A target effective electron mass among crystals of three elements

This search goes through 9 crystals of three elements for an effective electron mass of 0.194 mₑ, within 0.020 mₑ. PBEsol calculations in CP2K treat one candidate at a time. The structures used here are PBE relaxations.

Known values of the minimum direct gap, from earlier calculations:

| candidate | minimum direct gap (eV) |
|---|---|
| HfPbO3 (I4/m) | 2.305 |
| Cs3NbO8 (I-42m) | 2.886 |
| Zn4CdS5 (I-4m2) | 1.482 |
| CdSnO3 (C2/m) | 0.606 |
| PbZrO3 (I4/mcm) | 2.185 |
| CaSnO3 (cubic perovskite) | 2.052 |
| SrZrO3 (I4/mcm) | 3.627 |
| Ti5SnN8 (R-3m) | 0.761 |
| Si2GeN4 (Pm) | 3.583 |

The choice is guided by earlier results for crystals of three elements: where the minimum direct gap is larger, the effective electron mass is mostly larger as well.

1. Si2GeN4 comes first. Its effective electron mass is 0.407 mₑ.
2. Since the value is too high, Cs3NbO8 is tried next for its smaller minimum direct gap of 2.886 eV. It gives 2.019 mₑ.
3. Cs3NbO8 goes against the rule of thumb: its result lies further from the target. The minimum direct gap alone does not decide. The search goes on. Since the value is too high, CdSnO3 is tried next for its smaller minimum direct gap of 0.606 eV. It gives 0.185 mₑ.

CdSnO3 meets the target with 0.185 mₑ, after three runs.